### Finding a target effective hole mass among crystals that contain nitrogen

Which of 14 crystals that contain nitrogen has an effective hole mass of 2.415 mₑ, within 0.090 mₑ? I calculated the effective hole mass with LDA in CP2K 2026.2, one candidate at a time. I start from the band gaps obtained in earlier calculations, which the table below gives for each candidate.

| candidate | structure | band gap (eV) |
|---|---|---|
| ScInN2 | Pmc2_1 | 1.8 |
| Ge2N2O | Cmc2_1 | 3.3 |
| As3N5 | Imm2 | 1.3 |
| YGaN2 | P-4m2 | 0.4 |
| In2BN3 | P3m1 | 0.5 |
| Sc2AlN3 | I-4m2 | 1.9 |
| GaB2PN2 | P3m1 | 0.7 |
| YSc2InN4 | R-3m | 0.6 |
| ScAlB2N4 | P3m1 | 1.8 |
| Al2InB3N6 | P31m | 3.2 |
| AlIn3N4 | Pc | 0.5 |
| Sc3Ga2InN6 | C2 | 1.6 |
| Si2Ge3SnN8 | Pm | 2.7 |
| YAlN2 | R-3m | 0.5 |

For crystals that contain nitrogen, earlier results indicate that a larger band gap mostly goes with a larger effective hole mass, and I chose the candidates with this in mind. A first run for YAlN2 gives 0.461 mₑ. The result lies below the target, so the next candidate was Si2Ge3SnN8, with a larger band gap of 2.7 eV. Its result is 1.210 mₑ. Too low, so I looked for a larger band gap and took Ge2N2O (3.3 eV). The result is 2.447 mₑ. I therefore take this crystal as the answer to the search, after three runs in total.